# Phonon-limited resistivity at 300 K of crystals of space group P4mm: locating a target value

Among 13 crystals of space group P4mm, we look for one with a phonon-limited resistivity at 300 K of 27 μΩ cm, to within 2 μΩ cm. Candidates are calculated one after another with r2SCAN in the unnamed plane-wave code.

For each candidate, the Drude plasma energy is already available from previous calculations:

```
candidate,Drude plasma energy (eV)
TiMoGe2,5.17
TiTaAlMo,3.07
TiWGe2,5.27
TiAlWMo,3.08
TiTaW2,6.38
ZrTaV2Ge2,3.43
Al3NiCuIr,4.55
Al3NiRhRu,4.41
TiTaAlW,3.03
NiRuSi2,3.17
Pt2SiGe,4.70
Al3NiCuRu,5.33
TiTaMo2,6.27
```

For crystals of space group P4mm, earlier results indicate that the phonon-limited resistivity at 300 K is mostly lower where the Drude plasma energy is higher. The choice of candidates follows this trend.

For Pt2SiGe, the first candidate, the calculated phonon-limited resistivity at 300 K is 11 μΩ cm. Too low. Next is a crystal with a lower Drude plasma energy, namely NiRuSi2 (3.17 eV), which gives 49 μΩ cm. Fitting a straight line to the last two results gives a Drude plasma energy of roughly 4.06 eV. Of those left, Al3NiRhRu (4.41 eV) is nearest, and its value is 8 μΩ cm. Since the value is below the target, we move to a lower Drude plasma energy and take ZrTaV2Ge2, whose Drude plasma energy is 3.43 eV. The result is 27 μΩ cm. With 27 μΩ cm, ZrTaV2Ge2 fulfils the condition after four runs.